### The band gap across crystals that contain oxygen and the search for a target value

Using r2SCAN+D3(BJ)-ATM in the unnamed plane-wave code, we calculate the band gap of 12 crystals that contain oxygen one by one until one reaches 1.59 eV within 0.10 eV.

From earlier calculations, the formation energy of each candidate is known:

| candidate | formation energy (eV/atom) |
|---|---|
| Mg2Zn2CdO5 (Imm2) | -2.022 |
| MgZn2O3 (P3m1) | -2.045 |
| HfTi3O8 (C222) | -3.438 |
| LaSc2BiO6 (R3) | -3.216 |
| SrCaO2 (P4/mmm) | -3.105 |
| Li2GaInO4 (C2/m) | -2.069 |
| LiAgO (I4/mmm) | -1.137 |
| V2O5 (P-1) | -2.435 |
| Hf3WO8 (Immm) | -3.209 |
| Zr2HfTiO8 (I-4) | -3.661 |
| MgZn3Cd2O6 (Cm) | -1.655 |
| YV2AlO8 (I-4) | -2.885 |

Earlier results for crystals that contain oxygen show that those with a higher formation energy mostly have a smaller band gap. This guides the choice of candidates.

The first candidate is HfTi3O8, and its band gap comes out as 2.68 eV. Too high. The next candidate, YV2AlO8, has a higher formation energy (-2.885 eV/atom) and yields 2.44 eV. The result exceeds the target. We therefore pick V2O5, whose formation energy is higher at -2.435 eV/atom, and obtain 2.22 eV. A linear estimate from the last two results suggests a formation energy of about -1.146 eV/atom. Among those left, LiAgO is nearest, at -1.137 eV/atom. Its result is 1.52 eV. This crystal meets 1.59 eV, and the search concludes.